Which of 13 crystals of three elements has a minimum direct gap of 1.00 eV, within 0.10 eV? The minimum direct gap is calculated with LAK in VASP 6.6.1, one candidate at a time. Structures were relaxed beforehand with r2SCAN.

Each candidate is listed with its known mean atomic mass:

```json
[
  {"candidate": "GaInN2 (Pmn2_1)", "mean atomic mass (u)": 53.1},
  {"candidate": "AlBAs2 (I2_12_12_1)", "mean atomic mass (u)": 46.9},
  {"candidate": "CaZn3O4 (Cm)", "mean atomic mass (u)": 37.5},
  {"candidate": "GaInO3 (R32)", "mean atomic mass (u)": 46.5},
  {"candidate": "Y2MgO4 (I4/mmm)", "mean atomic mass (u)": 38.0},
  {"candidate": "Si3Sn3N8 (Pm)", "mean atomic mass (u)": 39.5},
  {"candidate": "W3MoO12 (Pmm2)", "mean atomic mass (u)": 52.5},
  {"candidate": "TiSi4C5 (R3m)", "mean atomic mass (u)": 22.0},
  {"candidate": "Cd3Te2Se (Imm2)", "mean atomic mass (u)": 111.9},
  {"candidate": "MgCd7Se8 (P3m1)", "mean atomic mass (u)": 90.2},
  {"candidate": "Pb2SeS (R-3m)", "mean atomic mass (u)": 131.4},
  {"candidate": "GaAlN2 (R3m)", "mean atomic mass (u)": 31.2},
  {"candidate": "SnPbTe2 (P4/mmm)", "mean atomic mass (u)": 145.3}
]
```

For crystals of three elements, earlier results link a higher mean atomic mass to a smaller minimum direct gap in most cases. The choice follows this rule. For MgCd7Se8, the first candidate, the minimum direct gap is 1.56 eV. This is too high, so the next candidate has a higher mean atomic mass: Cd3Te2Se, with 111.9 u. It gives 1.20 eV. The last two results, joined by a straight line, suggest a mean atomic mass of about 124.0 u. The nearest candidate still available is Pb2SeS at 131.4 u. It gives 1.06 eV. The result is within the tolerance. This crystal is the one sought, found after three runs.